Identifying a crystal of suitable elastic constant C44 among crystals that contain titanium

Among 16 crystals that contain titanium, the aim is to find one whose elastic constant C44 equals 125.8 GPa to within 4.0 GPa. Candidates are calculated one after another with PET-OMat-S in UPET.

The table below lists the formation energy of every candidate, taken from earlier calculations.

\begin{tabular}{lrr}
\hline
candidate & structure & formation energy (eV/atom) \\
\hline
Ti3Ta3C4N2 & P4mm & -1.02 \\
TiCoCu2 & P4mm & -0.12 \\
YTi3N4 & Pm-3m & -1.57 \\
SrTi2Si2 & P-3m1 & -0.20 \\
TiCuAg & P3m1 & 0.09 \\
Ti5Al10Co & P4mm & -0.41 \\
TiAlCu & P3m1 & -0.09 \\
TiNiPtRu & P4mm & -0.31 \\
TiV3Mo8 & P-4m2 & 0.27 \\
Ti2Ta & cubic Laves & 0.19 \\
TiAlCoRh & P4mm & -0.74 \\
TiCuRu2 & P4/mmm & -0.18 \\
Ti2CuAg & P4mm & -0.09 \\
TiNb2CN2 & I4mm & -1.06 \\
Ti12Si4BC & P-62m & -0.63 \\
TiNbAl3Co3 & P-4m2 & -0.28 \\
\hline
\end{tabular}

Within crystals that contain titanium, earlier results link a higher formation energy to a smaller value of elastic constant C44 in most cases. The candidates are chosen accordingly.

The first candidate is Ti12Si4BC, with an elastic constant C44 of 107.9 GPa. This result is too low, so the next candidate has a lower formation energy: TiAlCoRh, with −0.74 eV/atom. It gives 85.4 GPa. With TiAlCoRh, the result moved away from the target. The formation energy is therefore not all that counts, and further candidates are needed. To raise the value, the next candidate is TiNb2CN2, with a lower formation energy of −1.06 eV/atom. Its result is 113.8 GPa. The result lies below the target. The search therefore moves to YTi3N4, whose formation energy is lower at −1.57 eV/atom, and obtains 128.2 GPa. With this result the search for a crystal matching 125.8 GPa is complete.